### Picking one of the crystals of space group P2 that contain silicon by its density

We search 9 crystals of space group P2 that contain silicon for one with a density of 7.560 g/cm³, give or take 0.080 g/cm³, running PET-OMat-S in UPET for one candidate at a time. The mean atomic mass is already known for every candidate:

\begin{tabular}{lr}
\hline
candidate & mean atomic mass (u) \\
\hline
SiSn3O8 & 43 \\
HfSi3O8 & 33 \\
TaNbWSi6 & 70 \\
TaVSi4 & 57 \\
TiTaNbSi6 & 54 \\
HfMn3Fe3SiGe5 & 69 \\
ZrTiSi2Ge2 & 57 \\
TiTaWSi6 & 65 \\
TiTaVSi6 & 50 \\
\hline
\end{tabular}

Among crystals of space group P2 that contain silicon, a higher mean atomic mass mostly goes with a higher density, according to earlier results. The search uses this to pick candidates.

The calculation for HfSi3O8, our first pick, gives 6.058 g/cm³. We need a higher value and turn to TiTaVSi6, with a higher mean atomic mass of 50 u. It returns 5.947 g/cm³. TiTaVSi6 breaks the expected trend and moves the value away from the target. We note that the mean atomic mass is not everything and continue. We need a higher value and turn to TaNbWSi6, with a higher mean atomic mass of 70 u. It returns 8.052 g/cm³. From the last two results, a straight line places the target at a mean atomic mass of about 65 u. TiTaWSi6, with 65 u, lies closest and yields 7.592 g/cm³. This is the crystal we want, and the search ends.